At which strain along [1-100] under uniaxial stress does the minimum optical phonon frequency of Si3N4 (P6_3/m) reach 178 cm⁻¹, within 1 cm⁻¹? r2SCAN calculations in the unnamed plane-wave code answer this. Calculations are available only at the following settings: -3, -2, -1 and 0 %.

At 0 %, the first run yields 185 cm⁻¹. Because the first setting lay at the limit of the range and the value came out too high, only one side is left to search. The run at −1 % gives 181 cm⁻¹. A straight line through the last two runs reaches the target at about −1.8 %. The nearest available setting, −2 %, gives 178 cm⁻¹. With this value inside the tolerance, the search is complete after three runs.